Among 11 crystals of three elements, I wanted one with a maximum zone-centre phonon frequency without LO shift of 377.9 cm⁻¹, to within 20.0 cm⁻¹. The maximum zone-centre phonon frequency without LO shift was calculated with PBEsol in VASP 6.6.1 for one candidate at a time. For each candidate the mean atomic mass is already known and given here.

```
candidate          mean atomic mass (u)
GaTlP2 (R3m)                         84
Co2WMo (Cmmm)                        99
Y3HfN4 (Cmmm)                        63
VMnC2 (P-6m2)                        32
Cs2HgTe (Heusler)                   149
LuGa2Ni2 (I4/mmm)                    86
ZrTaN2 (C2/m)                        75
Ni2CuSi (Heusler)                    52
Al6As5P (P3m1)                       47
SrCa2F6 (I4/mmm)                     31
Al2CuAg (Heusler)                    56
```

I chose the next candidate using a trend from earlier results for crystals of three elements: where the mean atomic mass is higher, the maximum zone-centre phonon frequency without LO shift is mostly lower.

I began with Al2CuAg and got 238.7 cm⁻¹.

Since the result is below the target, I picked VMnC2, with a lower mean atomic mass of 32 u. Its result is 752.1 cm⁻¹.

By a straight line through the two latest results, the target lies near a mean atomic mass of 49 u. So next is Al6As5P, at 47 u: 435.9 cm⁻¹.

Drawing a straight line through the last two results points to a mean atomic mass near 50 u. I ran Ni2CuSi, with 52 u, and got 303.0 cm⁻¹.

After four runs, the search ends without a match. Going by the results so far and the rule I used to pick candidates, the crystal I am after should have a mean atomic mass between 47 u and 52 u, but none of the untried candidates falls in that range. The closest I got was Al6As5P, at 435.9 cm⁻¹.